Which of these 10 crystals that contain zinc has a volume per atom of 29.469 Å³, within 0.700 Å³? I answered this with vdW-DF-cx calculations in VASP 6.6.1, one candidate after another. Below are the candidates with their known mean atomic mass.

| candidate | mean atomic mass (u) |
|---|---|
| ScZn2Au (Heusler) | 93.17 |
| ZnO (wurtzite) | 40.69 |
| ZnO (rock salt) | 40.69 |
| Zn5TeS4 (R3m) | 58.27 |
| ZnS (wurtzite) | 48.72 |
| ZnPbTe2 (P3m1) | 131.94 |
| ZnPbSe2 (P3m1) | 107.63 |
| LiZn2Au (Heusler) | 83.67 |
| NaZnCO3F (P-6m2) | 23.91 |
| Zn2SeS (R-3m) | 60.45 |

Earlier results for crystals that contain zinc show that those with a higher mean atomic mass mostly have a larger volume per atom. I use this to guide the choice.

1. For ScZn2Au, the first candidate, I get 15.897 Å³.
2. That is too low, so I take a crystal with a higher mean atomic mass: ZnPbTe2, with 131.94 u. It gives 35.694 Å³.
3. The last two results define a straight line that reaches the target at a mean atomic mass of about 119.75 u. Of the candidates not yet calculated, ZnPbSe2 (107.63 u) is closest, and its result is 29.280 Å³.

That matches the target of 29.469 Å³, so the search ends here after three runs.